At which pressure does the minimum direct gap of Mg3ZnO4 (P4/mmm) reach 6.576 eV? We allow a tolerance of 0.050 eV and find the answer with PBE0+D3(BJ)-ATM calculations in the unnamed code. The crystal structures used here were relaxed beforehand with a different method, PBEsol. We cannot choose any setting we like here. The only ones we can run are 0, 5, 10 and 20 GPa.

The search starts at 0 GPa, where the result is 6.057 eV. A value that is too low at an extreme setting narrows the search a good deal: only the settings on one side are left. Following this, we move on to 5 GPa. The calculation gives 6.332 eV. A straight line through the last two runs reaches the target at about 9.4 GPa. The nearest setting available is 10 GPa, and it gives 6.584 eV. That result lies within the tolerance, and we can stop here. The search took three runs.